# Search over biaxial strain in the (010) plane for a target density of NbWCN (Pmm2)

For NbWCN (Pmm2), the biaxial strain in the (010) plane was sought at which the density equalled 11.9 g/cm³ to within 0.1 g/cm³. The density was calculated with rev-vdW-DF2 using CP2K 2026.2. Runs were possible only at the following settings: -4.5, -3, -1.5 and 0 %.

The first run, at -4.5 %, gave 12.4 g/cm³. The current value was too high, and because stretching a crystal usually lowers its density, the search turned to the side this implied. At -1.5 % the result was 11.9 g/cm³. The value was within the tolerance, so the search concluded after two runs.